Target: a maximum zone-centre phonon frequency without LO shift of 584.1 cm⁻¹, tolerance 20.0 cm⁻¹, among 16 crystals that contain indium. The calculations use PET-OMAD-S in UPET and treat one candidate at a time. From earlier calculations, the candidates have the following volumes per atom:

```
candidate       structure  volume per atom (Å³)
AlInSbN              P3m1                21.392
ScAl2InN4            P2/m                10.049
YScIn2N4             P2/m                12.625
AlIn4Sb3As2           R3m                30.890
GaIn2S3             P-3m1                20.863
Sc3GaInN5             R3m                11.078
ScGaInN3               Cm                13.617
Sc3In          Cu3Au type                22.131
InAgO2               R-3m                14.677
InPd2P             Pmn2_1                16.411
Al4InP5               R3m                21.384
InAg3          Cu3Au type                17.755
ZnInGe       half-Heusler                22.107
Ga4InBN6               Cm                11.057
GaInSbN              P3m1                21.428
AlGaIn4Sb6           P3m1                32.622
```

Among crystals that contain indium, earlier results show that a larger volume per atom mostly goes with a lower maximum zone-centre phonon frequency without LO shift. This guides the choice.

The search begins with AlIn4Sb3As2, whose maximum zone-centre phonon frequency without LO shift is 311.2 cm⁻¹. Since the value is too low, we choose ZnInGe, whose volume per atom is smaller at 22.107 Å³. Its result is 134.0 cm⁻¹. For ZnInGe, the value moves the wrong way. The volume per atom alone does not settle the outcome. Since the value is too low, we choose ScAl2InN4, whose volume per atom is smaller at 10.049 Å³. Its result is 668.1 cm⁻¹. A straight line through the last two results puts the target at a volume per atom of about 11.945 Å³. Of the remaining candidates, YScIn2N4 comes closest (12.625 Å³) and gives 591.0 cm⁻¹. The value falls within the tolerance, which makes this the crystal the search looks for.